We search 13 crystals that contain germanium for an elastic constant C13 of 22 GPa, allowing 4 GPa. One candidate at a time is calculated with SevenNet-0 in SevenNet. Before the search, the volume per atom of each candidate is known from previous calculations, as listed below.

```
candidate            volume per atom (Å³)
ZrSi4Ge5 (I-4m2)                     23.1
Al2GeSnO6 (R3)                       10.5
BeGeN2 (I-42d)                        9.4
WGe2 (I4/mmm)                        15.5
CsLaGe2O6 (P4/mmm)                   12.3
Mn2Al2SiGe (P4/nmm)                  14.5
SiGeSnPb (P-4m2)                     30.7
Ba3Cd3SiGe2 (R32)                    31.4
SiGeO4 (I-4)                         16.1
Ga2GeS (I-42d)                       22.9
Zr3Co3Si2Ge (P-62m)                  15.2
YTaSiGeO8 (I-4m2)                    11.8
Si4GeSnC4 (R3m)                      13.4
```

Earlier results hold a useful trend for crystals that contain germanium. Their elastic constants C13 mostly fall as their volumes per atom rise, so a larger volume per atom points to a lower elastic constant C13, and this guides the choice.

1. First comes Al2GeSnO6, whose elastic constant C13 is 88 GPa.
2. Above the target: the next choice is Ga2GeS, with a larger volume per atom of 22.9 Å³, giving 35 GPa.
3. Too high, so we move to a larger volume per atom. For ZrSi4Ge5, with 23.1 Å³, the result is 68 GPa.
4. The result for ZrSi4Ge5 moved away from the target, against the rule of thumb. So the volume per atom is not all that counts, and the search goes on. To lower the result, the search moves to a larger volume per atom: SiGeSnPb, with 30.7 Å³, gives 43 GPa.
5. The result is too high. With a larger volume per atom of 31.4 Å³, Ba3Cd3SiGe2 is next and gives 25 GPa.

The match is within the tolerance, so the search over crystals is complete.